Problem: at which biaxial strain in its plane does the mean nearest-neighbour distance of BN (single layer) reach 1.4670 Å, within 0.0020 Å? Calculations with non-SCC DFTB+LJ in DFTB+ answer this. Only the following settings are available for calculation: 0, +0.75, +1.5 and +3 %.

A first calculation at 0 % returns 1.4561 Å. With the value too low, the next setting is chosen on the side indicated by physics: stretching a crystal usually moves its atoms apart. This gives +1.5 %, with the result 1.4779 Å. A line through the last two points meets the target at about +0.75 %. The run at +0.75 %, the nearest setting, yields 1.4670 Å. The deviation from the target 1.4670 Å is within the tolerance. The search ends here.

The complete sequence of runs is given in the following table.

```
strain (%)	mean nearest-neighbour distance (Å)
0	1.4561
1.5	1.4779
0.75	1.4670
```